Finding the pressure that gives SrZrAl2O6 (P4/mmm) a chosen lattice parameter a

The question is which pressure brings the lattice parameter a of SrZrAl2O6 (P4/mmm) to 3.676 Å, within 0.002 Å. Calculations with MACE-MPA-0 in MACE answer it. The available settings are 0, 2, 4, 6 and 8 GPa. No others can be run.

Starting at 4 GPa yields 3.698 Å. So far the result is too high. Since pressure usually shortens the lattice parameters, the next setting is 6 GPa. It gave 3.686 Å. The linear estimate from the last two runs is about 7.7 GPa. The closest setting on offer is 8 GPa. The result is 3.675 Å. This is close enough to 3.676 Å. The search is complete.